Finding the biaxial strain in the (001) plane that gives LiAl (Fd-3m) a chosen in-plane stress

We want the in-plane stress of LiAl (Fd-3m) to come to −1.149 GPa, give or take 0.100 GPa, by changing the biaxial strain in the (001) plane. Each run is a calculation with revPBE in SIESTA 5.4.2. Only the following settings are available for runs: -1.5, -0.75, +0.75 and +1.5 %.

At +1.5 %, the starting point, the result is 1.026 GPa. Our current result is too high. We know that more stretching needs more tensile stress, and this tells us to move to −0.75 %. There the value is −0.547 GPa. Drawing a straight line through the last two results, we expect the target near −1.61 %. We run at −1.5 %, the closest setting available, and obtain −1.210 GPa. This result is close enough to the target of −1.149 GPa, and we stop here after three runs.